### Search among films that contain oxygen for a given electron affinity

An electron affinity of 4.034 eV, within 0.100 eV, is the target for a search among 10 films that contain oxygen. The calculations use optB88-vdW in CP2K, one candidate after another. The geometries used here had been relaxed with PBEsol.

Earlier calculations give the band gap of each candidate:

```json
[
  {"candidate": "HfTiO4(010)", "crystal structure": "Pc", "film": "5.3 Å", "band gap (eV)": 3.822},
  {"candidate": "TiGeO4(001)", "crystal structure": "P2_1/c", "film": "4.9 Å", "band gap (eV)": 2.442},
  {"candidate": "K4C4S3N4O(010)", "crystal structure": "–", "film": "13 Å, O at the surface", "band gap (eV)": 4.185},
  {"candidate": "LaYO3(11-20)", "crystal structure": "P3m1", "film": "3.8 Å", "band gap (eV)": 2.760},
  {"candidate": "HfO2(100)", "crystal structure": "–", "film": "7 Å, O at the surface", "band gap (eV)": 3.741},
  {"candidate": "Rh2O3(0001)", "crystal structure": "R-3c", "film": "9.2 Å", "band gap (eV)": 0.499},
  {"candidate": "LiNbO3(11-20)", "crystal structure": "R3c", "film": "10.3 Å", "band gap (eV)": 3.164},
  {"candidate": "MgZn3O4(010)", "crystal structure": "Cm", "film": "8.1 Å", "band gap (eV)": 1.739},
  {"candidate": "Bi2O3(001)", "crystal structure": "P-42_1c", "film": "5.5 Å", "band gap (eV)": 2.442},
  {"candidate": "HfTeO(11-20)", "crystal structure": "P3m1", "film": "7.1 Å", "band gap (eV)": 1.524}
]
```

Among films that contain oxygen, a larger band gap has mostly gone with a smaller electron affinity in earlier results, and the search uses this as a guide.

The search starts with HfTeO(11-20), which gives 4.247 eV. Too high, so the search moves to a larger band gap. The choice is MgZn3O4(010), with 1.739 eV, which gives 4.417 eV. Against the rule of thumb, MgZn3O4(010) moved the result away from the target. The band gap alone does not decide the outcome. To lower the result, a crystal with a larger band gap is taken: TiGeO4(001) (2.442 eV). Its result is 4.902 eV. This goes against the rule of thumb: the value for TiGeO4(001) lies further from the target. Other factors besides the band gap play a part. Since the value lies above the target, LiNbO3(11-20) is chosen next for its larger band gap of 3.164 eV. It yields 4.054 eV. This crystal meets the target of 4.034 eV within the tolerance and is the one that was looked for.